This search covers 13 crystals of three elements. The target is a maximum zone-centre phonon frequency without LO shift of 917.1 cm⁻¹, within 30.0 cm⁻¹, calculated with PBEsol in VASP for one candidate at a time.

From earlier calculations, the candidates have the following values of mean nearest-neighbour distance.

| candidate | structure | mean nearest-neighbour distance (Å) |
|---|---|---|
| Cd5TeS4 | R3m | 2.5488 |
| Hg4Se3S | Pm | 2.6037 |
| AlInO3 | R32 | 1.9732 |
| Ti2NbRu3 | P4/mmm | 2.6443 |
| GaAg2Au | P-6m2 | 2.7878 |
| TiSi2O6 | C222 | 1.6430 |
| Mg2HgO3 | I4/mmm | 2.1151 |
| Co2NiPd | Pmmm | 2.4146 |
| B2PN | P-4m2 | 1.7280 |
| Mg2TeSe | P3m1 | 2.6266 |
| CaPd2P2 | I4/mmm | 2.4687 |
| AlAgS2 | P3m1 | 2.3972 |
| GaSbN2 | P3m1 | 2.0193 |

Within crystals of three elements, earlier data show that crystals with a larger mean nearest-neighbour distance mostly have a lower maximum zone-centre phonon frequency without LO shift. This is used to direct the search.

1. First, GaSbN2 is calculated, giving 650.8 cm⁻¹.
2. Since the result is too low, TiSi2O6 is chosen next for its smaller mean nearest-neighbour distance of 1.6430 Å. The result is 1148.8 cm⁻¹.
3. A linear estimate places the target at a mean nearest-neighbour distance of about 1.8181 Å. Among the remaining candidates, B2PN is nearest with 1.7280 Å, and its result is 906.9 cm⁻¹.

With the target at 917.1 cm⁻¹, this result is close enough, and the search concludes with this crystal.